Calculations in the unnamed plane-wave code with r2SCAN+D3(BJ) are used here. They should find the pressure at which H3C4S2NO (P-1) reaches a lattice parameter c of 9.514 Å, within 0.060 Å. Only a limited set of settings is available. It consists of 0, 2, 4 and 6 GPa.

We start at 0 GPa. The result is 10.620 Å. Here the result is too high. It is known that pressure usually shortens the lattice parameters. Following this, we try 2 GPa. It yields 10.095 Å. The linear estimate from the last two runs is 4.2 GPa. Nearest to that is 4 GPa, which gives 9.553 Å. This is within the tolerance. The search ends.

All runs so far appear in the next table. They are given in the order in which they were made.

```
pressure (GPa)   c (Å)
0               10.620
2               10.095
4                9.553
```